Using MACE 0.3.16 with MACE-MPA-0, runs for Ta2NbAsO10 (Pm) at different values of pressure are made until the lattice parameter c comes within 0.0200 Å of 12.7081 Å. Only 0, 5, 10, 15 and 20 GPa are available as settings for the runs.

A first run is made at 0 GPa and gives 12.9291 Å.

Current result is too high, and pressure usually shortens the lattice parameters. That points to 5 GPa, which comes out at 12.8394 Å.

A straight line through the last two runs reaches the target near 12.3 GPa. The nearest available setting is 10 GPa, which gives 12.7034 Å.

This meets the tolerance. Search finished.